### Finding the thickness of a film with (110) faces for a set ionisation energy in GaAs (zinc blende)

This entry finds the thickness of a film with (110) faces at which the ionisation energy of GaAs (zinc blende) reaches 5.330 eV, within 0.020 eV. Calculations with HSE06@PBE in GPAW supply each value. The crystal structures come from an earlier relaxation with a different method, PBE. Only the settings 4.1, 8.2, 12.2 and 16.3 Å are available for this search.

A first run at 16.3 Å returns 5.246 eV. The first result, from a setting at the end of the range, lies below the target. The remaining settings all lie on one side, and the search picks 12.2 Å from them. This run returns 5.266 eV. The direction is right, the step too small. The next run, at 4.1 Å, gives 5.632 eV. The runs at 4.1 Å and 12.2 Å enclose the target. A run at 8.2 Å, between them, gives 5.320 eV. This lies within the tolerance, so the search stops here.